For Ba2HfTiO6 (Pmm2), we look for the biaxial strain in the (001) plane that brings the density to 7.102 g/cm³, allowing a tolerance of 0.010 g/cm³. Each run is an r2SCAN calculation in the unnamed plane-wave code. We are restricted here to a fixed set of settings, namely 0, +0.8, +1.6 and +2.4 %.

We start with 0 % and obtain 7.170 g/cm³.

The result is too high. Physics helps with the next choice here: stretching a crystal usually lowers its density. Following this, we move to +0.8 %, which gives 7.096 g/cm³. That lies close enough to the target of 7.102 g/cm³, and the search is complete after two runs.